Target volume per atom of GaSe (R3m) and the share of Se replaced by S that yields it

For GaSe (R3m), we vary the share of Se replaced by S until the volume per atom matches 25.65 Å³ within 0.20 Å³. All runs use rVV10 in the unnamed code. The available settings are limited to 0, 25, 50, 75 and 100 %.

The first run, at 25 %, gives 24.81 Å³. Since one run alone does not reveal the direction and the value is too low, we try 50 % next and obtain 24.01 Å³. Reversing direction, we calculate at 0 % and find 25.63 Å³. The result meets the target of 25.65 Å³ within the tolerance, so the search stops after three runs.